Looking through crystals of space group P6_3/mmc for a given band gap

The question is which of 11 crystals of space group P6_3/mmc has a band gap of 2.353 eV, within 0.060 eV. I calculated the band gap for one candidate at a time, with AM05 in Quantum ESPRESSO. I took structures that had already been relaxed with PBEsol. For all candidates, the mean atomic mass is known beforehand:

| candidate | mean atomic mass (u) |
|---|---|
| ScInO3 | 42 |
| Hf2RuC | 118 |
| CdAg3 | 109 |
| CoAgO2 | 50 |
| Nb2RuC | 75 |
| NaNbS2 | 45 |
| NaNbSe2 | 68 |
| AlInS3 | 48 |
| Zr2RuC | 74 |
| LiTaF3 | 49 |
| NaNbO2 | 37 |

The choice was guided by earlier results for crystals of space group P6_3/mmc. In those, a higher mean atomic mass mostly came with a smaller band gap.

I started with Nb2RuC, which gives 0.000 eV. That is too low. So the next candidate has a lower mean atomic mass: ScInO3, at 42 u. It gives 2.370 eV. That matches the target of 2.353 eV. The search ends with this crystal, after two runs.